## Finding a chosen elastic constant C33 among crystals that contain vanadium

This entry searches 10 crystals that contain vanadium for one with an elastic constant C33 of 413 GPa, within 10 GPa. Each candidate is calculated in turn with MACE-MPA-0 in MACE. From earlier calculations, the candidates have the following values of formation energy.

```
candidate   structure  formation energy (eV/atom)
Nb2VCN2         P-3m1                      −0.827
VWCN             P3m1                      −0.359
ZrVAl6         P4/mmm                      −0.302
HfVNi6          P-6m2                      −0.343
Zr2HfVN4         P4mm                      −1.550
TaVGe2           R-3m                       0.046
Ti3V3Al2C4       P3m1                      −0.675
Hf2VRu         P4/mmm                      −0.331
MgVN2            P3m1                      −0.851
Ta5NbV2S12       P321                      −1.137
```

The choice here is guided by earlier results for crystals that contain vanadium, where a higher formation energy has mostly come with a lower elastic constant C33.

1. The search starts with Nb2VCN2, which gives 383 GPa.
2. To bring the value up, a crystal with a lower formation energy is needed. Ta5NbV2S12, with a formation energy of −1.137 eV/atom, gives 184 GPa.
3. Against the rule of thumb, Ta5NbV2S12 ends up further from the target. Clearly the formation energy is not the only thing that matters here, so the search continues. Since the result is below the target, a crystal with a lower formation energy comes next. Zr2HfVN4, at −1.550 eV/atom, gives 419 GPa.

So this is the crystal in question, and the search stops after three runs.